This search looks for the biaxial strain in the (010) plane that gives FeNiP (Pm) a maximum atomic spin moment of 1.94 μB, within 0.01 μB. All runs use PBE in GPAW. Runs can only be done at the following settings: -2, -1, 0, +1 and +2 %.

Starting at +2 %, we get 2.02 μB. The first run already used the setting at one end of the range, and the result came out too high. That leaves only the settings on one side, so the next run uses 0 %, which gives 1.97 μB. A linear estimate from the last two runs gives about -1.2 %. The nearest setting we can use is -1 %, and it gives 1.94 μB. This is close enough to the target of 1.94 μB, which ends the search after three runs.

Here are all the runs described above, in the order we did them:

```
strain (%)  max. spin moment of an atom (μB)
2                                       2.02
0                                       1.97
-1                                      1.94
```